Finding the share of Ta replaced by Ti that gives Ta3Si4Ge2 (C222) a chosen lattice parameter b

For Ta3Si4Ge2 (C222), the task is to find the share of Ta replaced by Ti at which the lattice parameter b equals 8.368 Å to within 0.007 Å. The runs below are PBE calculations done in GPAW. Calculations are available at 0, 33.3, 66.7 and 100 % and at no other settings.

As a starting point, we take 33.3 %. The result is 8.416 Å. This is too high, and a single run does not show which way to go. So a second run is made at 100 %. It gives 8.330 Å. From the last two runs, a linear estimate gives about 71 %. The run at 66.7 %, the nearest setting available, yields 8.364 Å. Since this is close enough to 8.368 Å, the search is complete.